I looked for the biaxial strain in its plane that gives NbSe2 (single layer) a work function of 5.622 eV, allowing 0.009 eV either way. The calculations use PBE in VASP. The available runs cover -2.4, -1.2, 0, +1.2 and +2.4 % and nothing in between.

The run at 0 % comes out at 5.538 eV. The value is too low. With a single run I cannot tell the direction, so I make a second run at −2.4 %, which gives 5.444 eV. A straight line through the last two runs reaches the target at about +2.1 %. The nearest setting available is +2.4 %, which gives 5.621 eV. That meets the target: at +2.4 % the value is 5.621 eV, reached after three runs.